### Setting the density of NbMoN2 (P-3m1) by biaxial strain in the (11-20) plane

This search uses PBEsol in VASP 6.6.1 to find out at which biaxial strain in the (11-20) plane the density of NbMoN2 (P-3m1) comes to 8.719 g/cm³, within 0.020 g/cm³. Runs can be done only at 0, +1, +2 and +3 %, and at no other settings.

First up is 0 %, giving 8.841 g/cm³. The current value is too high. It is known that stretching a crystal usually lowers its density, so +2 % is the sensible next setting. It gives 8.627 g/cm³. A straight line through the last two runs reaches the target at about +1.1 %. The nearest available setting is +1 %, which gives 8.730 g/cm³. That is within tolerance of the target, so the search stops here after three runs.